The aim was a volume per atom of 10.28 Å³ for TaMo3N4 (R-3m), within 0.02 Å³, by varying the pressure. Calculations used PBE in VASP 6.6.1. Only 0, 3, 6 and 12 GPa are available as settings for the runs.

At 12 GPa, the result is 10.03 Å³.

It is known that pressure lowers the volume per atom. The result so far was too low, so the next setting was 3 GPa. This gave 10.28 Å³. The result is close enough to 10.28 Å³, so no further runs were needed.